## Locating a desired band gap among crystals of space group I-42d

To find which of 9 crystals of space group I-42d has a band gap of 1.31 eV within 0.08 eV, I calculated the candidates one by one using VASP at the PBEsol level. Before these calculations, I relaxed the crystal structures with PBE. For all candidates the mean atomic mass is known beforehand, as shown here.

```
candidate  mean atomic mass (u)
ZnSnAs2                    83.5
ZrSe2                      83.1
SiSe2                      62.0
LiInTe2                    94.2
AgInTe2                   119.5
InAgSe2                    95.2
AgBS2                      45.7
GaCuSe2                    72.8
ZnGeP2                     50.0
```

The choice was guided by earlier results for crystals of space group I-42d, in which a higher mean atomic mass mostly came with a smaller band gap. I began with ZrSe2, which gave 1.68 eV. To bring the value down, I chose LiInTe2, whose mean atomic mass is higher at 94.2 u. Its result was 1.33 eV. With this result inside the tolerance, this crystal is the one sought, found after two runs.